At which share of Si replaced by Al does the lattice parameter a of ZrTiSi2 (P2_1/m) come to 5.136 Å, within 0.004 Å? Calculations with PET-OMAD-S in UPET answer this. Runs are available only at the following settings: 0, 6.25, 12.5 and 25 %.

At 6.25 %, the starting point, the result is 5.156 Å. The value is above the target, and a single run cannot tell the direction. A second run at 12.5 % gives 5.174 Å. The result got further from the target, so the next try is at 0 %, on the other side, with a result of 5.138 Å. At 0 % the value is 5.138 Å, which meets the target of 5.136 Å. This took three runs in all.

All runs from this section are collected below, in the order in which they were made.

```
share replaced (%)  a (Å)
6.25                5.156
12.5                5.174
0                   5.138
```